Selecting among crystals of space group Amm2 by effective electron mass

The task is to find, among 9 crystals of space group Amm2, a crystal with an effective electron mass of 0.082 mₑ. The tolerance is 0.010 mₑ. The calculations use PBEsol in VASP 6.6.1, one candidate at a time. The crystal structures had been relaxed beforehand with a different method, PBE.

The table below gives the band gap for each candidate. These values come from earlier calculations.

```
candidate     band gap (eV)
MgZnSi4O10             3.57
KScTi2O6               2.49
Ga4Tl4TeSe6S           0.51
ScInN2                 0.79
Ga4Au4TeSe6S           0.59
Ga4AsP3                1.04
K5LiS6                 1.27
CsK5S6                 1.41
MgZnSn4O10             1.18
```

Within crystals of space group Amm2, crystals with a larger band gap mostly show a larger effective electron mass. This comes from earlier results. It guides which candidate we try.

1. CsK5S6 is the first candidate. It gives an effective electron mass of 0.526 mₑ.
2. The result is too high. The search moves to a smaller band gap. The next candidate is Ga4AsP3, at 1.04 eV. It yields 0.084 mₑ.

This is within the tolerance of the target. This crystal is the one we were looking for.